We searched for the biaxial strain in the (001) plane that brought the volume per atom of SiC (I-4m2) to 10.774 Å³, to within 0.020 Å³, using PBEsol calculations in VASP. Only a fixed set of settings was available for the simulations: -2, -1, 0, +1 and +2 %.

The first run, at 0 %, gave 10.557 Å³. The value so far was too low. Since stretching a crystal usually gives it more volume, the next run used +1 %, which gave 10.686 Å³.

According to a linear estimate from the last two points, the target lay at about +1.7 %. The run at +2 %, the nearest setting, gave 10.776 Å³. That was close enough to 10.774 Å³, and the search ended after three runs.